### Search for the biaxial strain in the (001) plane that gives HfGeO4 (I4_1/a) a target volume per atom

The question is at which biaxial strain in the (001) plane the volume per atom of HfGeO4 (I4_1/a) reaches 10.447 Å³, within 0.020 Å³. Calculations with SevenNet-l3i5 in SevenNet answer it. No runs can be made at settings other than -1.2, 0, +1.2 and +2.4 %.

A first run at 0 % gives 10.568 Å³.

Status: the value is too high. Known relation: stretching a crystal usually gives it more volume. Next setting: -1.2 %. Result: 10.434 Å³. This value is within the tolerance around the target of 10.447 Å³. The search is complete after two runs.